This section finds the strain along [001] under uniaxial stress that gives Bi2SeO2 (I4/mmm) a minimum direct gap of 2.33 eV, within 0.01 eV. All runs used HSE06@PBE as implemented in GPAW. We took the structures from earlier relaxations with PBEsol. Only 0, +1.5, +3 and +4.5 % are available as settings for the runs.

At 0 %, the result is 2.23 eV. Since the first run used an extreme setting and came out too low, the search could only continue in one direction. +1.5 % was next and gave 2.27 eV. The value moved toward the target but did not reach it. The next run, at +4.5 %, gives 2.33 eV. This is within the tolerance, and the search ends.